The aim here is to find the pressure for which AgInTe2 (I-42d) has a density of 6.148 g/cm³, within 0.010 g/cm³, using PBEsol calculations in the unnamed plane-wave code. Runs are limited to 0, 0.5, 1, 1.5 and 2 GPa, and no intermediate settings are available.

A first calculation is made at 0 GPa and gives 6.012 g/cm³. So far the value is too low. It is known that pressure raises the density. The search therefore moves to 1 GPa, which gives 6.141 g/cm³. The result is within the tolerance of the target value, so no further runs are needed.